Selecting a crystal by maximum atomic spin moment from films that contain palladium

We search 10 films that contain palladium for a maximum atomic spin moment of 0.90 μB, within 0.09 μB, running PBEsol in VASP on a single candidate at each step. Earlier calculations provide the following values of the density of states near the Fermi level for the candidates.

| candidate | crystal structure | film | DOS within 0.2 eV of the Fermi level (states/eV per atom) |
|---|---|---|---|
| Ni6PdPt(110) | – | 8 Å, Pt at the surface | 1.750 |
| CoNi2Pd2(110) | I4mm | 5.6 Å | 1.576 |
| Fe3NiPdPt(010) | Amm2 | 5.5 Å | 0.934 |
| Ni3Pd2(100) | C2/m | 3.7 Å | 1.766 |
| Co2Pd(001) | Immm | 7.9 Å | 1.148 |
| Ni5Pd(100) | C2/m | 3.8 Å | 1.780 |
| MnFePdSi(110) | F-43m | 8.2 Å | 0.722 |
| Co3PdPt2O6(010) | C2/m | 4.2 Å | 0.898 |
| CoNiPdPt(110) | P4mm | 3.8 Å | 1.564 |
| Co4CuPd(110) | – | 7 Å, Cu at the surface | 0.946 |

Earlier results for films that contain palladium show that those with a higher density of states near the Fermi level mostly have a smaller maximum atomic spin moment. This guides the choice of the next candidate. The first candidate is Co2Pd(001), with a maximum atomic spin moment of 1.98 μB. This is too high, so the next candidate has a higher density of states near the Fermi level: CoNi2Pd2(110), at 1.576 states/eV per atom. It gives 1.98 μB. Since the value is too high, the next choice is Ni3Pd2(100), with a higher density of states near the Fermi level of 1.766 states/eV per atom. The calculation returns 0.86 μB. The search therefore ends with this crystal as the one sought.